This search determines the biaxial strain in the (0001) plane that gives HfS2 (CdI2 type) a refractive index of 3.048 within 0.010. Each run is a PBE+D3(BJ) calculation in VASP 6.6.1. No runs can be made at settings other than -3.6, -2.4, -1.2 and 0 %.

The first run, at -3.6 %, gives 3.276.
The first run used the setting at one end of the range. Its value was too high. Only settings on one side are left, so -1.2 % is next. It gives 3.075.
Continuing in the same direction, the next run is at 0 % and yields 3.005.
The results for -1.2 % and 0 % enclose 3.048, yet both fall outside the tolerance, and these two settings are neighbours. The best available result is therefore 3.075, from -1.2 %. On a straight line between the two, the target is reached at about -0.7 %.